For Al2Ga3BN6 (Cm), the pressure that gives a mean nearest-neighbour distance of 1.797 Å, within 0.001 Å, is sought with SevenNet-0 calculations in SevenNet 0.13.0. The search is limited to runs at 0, 2, 4 and 6 GPa.

A first calculation at 0 GPa yields 1.808 Å. Because pressure usually brings the atoms closer together, a value that is too high points to 2 GPa. That setting gives 1.802 Å. The last two runs, joined by a straight line, point to about 3.7 GPa. 4 GPa is the closest available and gives 1.797 Å. That is close enough to 1.797 Å, within tolerance, so no further run is made.